Among 9 crystals that contain potassium, we seek one with a formation energy of -0.4303 eV/atom within 0.0500 eV/atom. The formation energy is calculated for one candidate at a time with MACE-MPA-0 in MACE. Previously calculated values of the volume per atom are available for all candidates and are reported in the table that follows.

| candidate | structure | volume per atom (Å³) |
|---|---|---|
| K4TeSe | R-3m | 42.462 |
| Rb3KCd4Cl12 | Im-3m | 29.564 |
| KLaRu2Se6 | P4/mmm | 23.735 |
| K2FeCoSe4 | C2 | 26.865 |
| KSe3Cl | R3m | 31.981 |
| KSn2BiO6 | C2/m | 18.620 |
| KLaRu2S6 | P4/mmm | 20.695 |
| KYO2 | R-3m | 16.635 |
| KLiNbBiO6 | R3 | 13.847 |

For crystals that contain potassium, prior data suggest that the volume per atom and the formation energy rise together: a larger volume per atom mostly coincides with a higher formation energy. This relation is used to guide the search.

The search starts with KYO2, which gives -2.8783 eV/atom.

The result being too low, the search proceeds to KSe3Cl, whose volume per atom of 31.981 Å³ is larger. It returns -0.4521 eV/atom.

Accordingly, this is the crystal in question, and the search ends here.